Wanted is the pressure at which the volume per atom of Si5Sn (Imm2) comes to 22.436 Å³, give or take 0.020 Å³. The answer comes from calculations with optB86b-vdW in VASP. The available settings are limited to 0, 0.5, 1 and 1.5 GPa.

The search begins at 0.5 GPa, which gives 22.290 Å³. So far the value is too low. It is known that pressure lowers the volume per atom. This points to 0 GPa as the next setting. The result is 22.430 Å³. The result is close enough to the target. No further runs are needed.